Among 11 crystals that contain indium, we look for a band gap of 0.98 eV within 0.07 eV. Candidates are run one after another, with rev-vdW-DF2 in VASP. All crystal structures had been relaxed with PBEsol before these calculations.

Known values of the mean atomic mass for the candidates:

```
candidate          mean atomic mass (u)
InTlTe2 (I4/mcm)                    144
In6SbAs2P3 (P3m1)                    88
InSbTe3 (Cm)                        124
Y2Ga3InN6 (P31m)                     49
In3Ag3AuSb (Pmm2)                   123
Sc2GaInO6 (P-3m1)                    37
Sc2InN3 (P-3m1)                      41
AlInSbP (R3m)                        74
Ga2In2SbAs3 (R3m)                    89
ScAlInN3 (P3m1)                      38
Ca4InAuN2 (Amm2)                     63
```

Earlier results show a trend for crystals that contain indium. A higher mean atomic mass usually comes with a smaller band gap. We choose candidates with this in mind. We start with AlInSbP, which gives 0.00 eV. Since the result is too low, the next candidate has a lower mean atomic mass: Sc2GaInO6, at 37 u, giving 2.21 eV. A straight line through the last two results puts the target at a mean atomic mass of about 58 u. Of the remaining crystals, Ca4InAuN2 comes nearest (63 u). It gives 0.00 eV. The linear estimate is a mean atomic mass of about 51 u. The closest remaining candidate is Y2Ga3InN6, at 49 u, which gives 0.97 eV. This crystal fits, and the search is done after four runs.